Goal: pick, from 9 crystals that contain oxygen, a crystal with a minimum direct gap of 0.880 eV within 0.100 eV. The minimum direct gap comes from PBEsol+SOC runs in VASP, one candidate at a time. The crystal structures come from an earlier relaxation with HSE06.

Each candidate's mean atomic mass is already known and appears below.

| candidate | mean atomic mass (u) |
|---|---|
| Ga2O3 (R-3c) | 37.49 |
| ZnSnO3 (R-3) | 46.42 |
| In2O3 (R-3c) | 55.53 |
| MgSnO3 (R-3) | 38.20 |
| BiFeO3 (R3c) | 62.56 |
| Al2O3 (R-3c) | 20.39 |
| Sr3CaO4 (Pm-3m) | 45.87 |
| Sr3PbO4 (Pm-3m) | 66.76 |
| La2AlInO6 (R-3) | 51.56 |

Within crystals that contain oxygen, a higher mean atomic mass mostly means a smaller minimum direct gap, as earlier results show. This trend steers the selection.

1. First, Sr3CaO4 yields 3.159 eV.
2. The result exceeds the target. We move to a higher mean atomic mass and take BiFeO3 (62.56 u), which yields 0.819 eV.

That value meets the target, which identifies this crystal and ends the search.